The density of Ca3Cu2Cl2O4 (I4/mmm) as a function of strain along [001] under uniaxial stress: locating a target value

At which strain along [001] under uniaxial stress does Ca3Cu2Cl2O4 (I4/mmm) reach a density of 4.194 g/cm³, within 0.008 g/cm³? We determine this by PBEsol calculations with the unnamed code. For this question, only the settings -2.4, -1.2, 0, +1.2 and +2.4 % are open to us in the runs.

The first run, at 0 %, gives 4.117 g/cm³. Known from physics: stretching a crystal usually lowers its density. With the current value too low, the search moves to -1.2 % and obtains 4.156 g/cm³.

From a linear estimate through the two most recent runs, the target should lie at about -2.4 %. The next run is at -2.4 %, the nearest available setting, and gives 4.195 g/cm³. That is close enough to the target, and no further run is needed.